Which of 11 crystals that contain germanium has a band gap of 0.9 eV, within 0.2 eV? We calculated the band gap with HSE06 in VASP 6.6.1, one candidate at a time. The structures entering these calculations had been optimized with r2SCAN. The candidates and their previously known mean atomic mass are as follows.

| candidate | structure | mean atomic mass (u) |
|---|---|---|
| Si5Ge11 | Pm | 58.7 |
| GeO2 | P3_121 | 34.9 |
| ZnGeAs2 | R3m | 72.0 |
| ScGa11Ge6O30 | P1 | 36.0 |
| In2CdGeO6 | P-6m2 | 51.1 |
| Si5Ge3 | Pmm2 | 44.8 |
| In2Ge2O7 | C2/m | 44.3 |
| GeSnBiSb3Te8 | Pm | 127.6 |
| ScGeBiTe4 | I-4m2 | 119.6 |
| ZrHfGe2O8 | Pm | 45.2 |
| Hg2GeSnAsP3 | P1 | 95.0 |

The choice of candidates was guided by earlier results for crystals that contain germanium, in which a higher mean atomic mass mostly goes with a smaller band gap.

For GeO2, the first candidate, the calculation yields 5.5 eV.

As the result exceeds the target, we turned to a crystal with a higher mean atomic mass, namely Hg2GeSnAsP3 (95.0 u), which yields 0.3 eV.

To raise the result, we selected a crystal with a lower mean atomic mass: ZnGeAs2, at 72.0 u. Its calculation yields 0.0 eV.

The result for ZnGeAs2 runs counter to the rule of thumb, and the mean atomic mass therefore cannot be the only consideration. Since the result is too low, Si5Ge11, whose mean atomic mass is lower at 58.7 u, was calculated next, giving 0.8 eV.

With the tolerance met, this crystal is identified as the one sought.